Progress report: pressure and the density of ZnPbTe2 (I4/mcm)

This part concerns ZnPbTe2 (I4/mcm). Using PBEsol calculations in VASP, I search for the pressure at which its density is 8.146 g/cm³, give or take 0.030 g/cm³. I have set up calculations at 0, 1, 2, 3 and 4 GPa only. Settings between these values are not possible.

At 4 GPa I get 8.649 g/cm³. The value so far was too high. Since pressure raises the density, I moved to 2 GPa, on the side this points to, and obtained 8.373 g/cm³. From a straight line through the two most recent points, the target should be near 0.4 GPa. Running at 0 GPa, the closest available setting, gives 8.057 g/cm³. Drawing a straight line through the last two results, I estimate the target at roughly 0.6 GPa. I ran the closest available setting, 1 GPa, and got 8.221 g/cm³. The results for 0 GPa and 1 GPa, two neighbouring settings, bracket the target of 8.146 g/cm³, but both are outside the tolerance, so the search ends without a match. My closest result is 8.221 g/cm³, for 1 GPa. A straight line between the two results meets the target at about 0.5 GPa.

The runs described in this report are summarised below in the order they were made.

| pressure (GPa) | density (g/cm³) |
|---|---|
| 4 | 8.649 |
| 2 | 8.373 |
| 0 | 8.057 |
| 1 | 8.221 |